PBEsol calculations in VASP locate the strain along [001] under uniaxial stress that gives ZrHfO4 (P-4m2) a mean nearest-neighbour distance of 2.0639 Å, within 0.0005 Å. The setup permits calculations at 0, +0.8, +1.6 and +2.4 % and at no other settings.

We start at 0 % and obtain 2.0671 Å. The search opens at the extreme end of the range, and the result there is too high. That leaves settings on one side only. We run +1.6 % next and obtain 2.0606 Å. A linear estimate from the last two results points to roughly +0.79 %, so the next run goes to +0.8 %, the closest available setting, and returns 2.0638 Å. This lies within the tolerance around the target of 2.0639 Å, so the search stops after three runs.

All runs described so far appear in the table below in the order they were made.

| strain (%) | mean nearest-neighbour distance (Å) |
|---|---|
| 0 | 2.0671 |
| 1.6 | 2.0606 |
| 0.8 | 2.0638 |